For EuMnO2 (R-3m), the biaxial strain in the (0001) plane is varied until the volume per atom reaches 13.930 Å³ within 0.020 Å³. Each run is a MACE-MPA-0 calculation in MACE 0.3.16. Results are available for -1, 0, +1 and +2 %, and nowhere in between.

The first run, at +2 %, gives 14.409 Å³. So far the result is too high, and stretching a crystal usually gives it more volume. This points to 0 % as the next setting. It gives 14.092 Å³. Drawing a straight line through the last two results puts the target near −1.0 %. The closest setting on offer, −1 %, gives 13.939 Å³. This is within the tolerance, so the search ends here.